A search among crystals that contain barium for a chosen minimum direct gap

My question here is which of 11 crystals that contain barium reaches a minimum direct gap of 2.055 eV, with a tolerance of 0.100 eV. I answered it by calculating candidates one after another with RPBE in Quantum ESPRESSO. The crystal structures used here had previously been relaxed with PBE. I list here the mean atomic mass of the candidates, a quantity already available for all of them.

<table>
<tr><th>candidate</th><th>mean atomic mass (u)</th></tr>
<tr><td>BaPbO3 (Imma)</td><td>78.51</td></tr>
<tr><td>BaCd2As2 (P-3m1)</td><td>102.40</td></tr>
<tr><td>BaSrZrHfO6 (F-43m)</td><td>59.07</td></tr>
<tr><td>Ba4TaGaO8 (C2/m)</td><td>66.28</td></tr>
<tr><td>Ba2Hf3PbO9 (P4/mmm)</td><td>77.42</td></tr>
<tr><td>BaLa3Sb3S (P-6m2)</td><td>118.93</td></tr>
<tr><td>BaLa3P3S (P-6m2)</td><td>84.88</td></tr>
<tr><td>BaCaTi2O6 (P4/mmm)</td><td>36.91</td></tr>
<tr><td>Ba2YNbO6 (Fm-3m)</td><td>55.25</td></tr>
<tr><td>BaSrTi2O6 (P4/mmm)</td><td>41.67</td></tr>
<tr><td>BaSrHfPbO6 (F-43m)</td><td>70.66</td></tr>
</table>

For crystals that contain barium, previous results indicate that the minimum direct gap is mostly smaller when the mean atomic mass is higher. This tells me which candidate to take next. For BaPbO3, the first candidate, I obtain 0.289 eV. This is too low, so I turned to a crystal with a lower mean atomic mass: BaSrTi2O6, whose mean atomic mass is 41.67 u. It gives 2.029 eV. The search is over: this is the crystal that meets the target of 2.055 eV.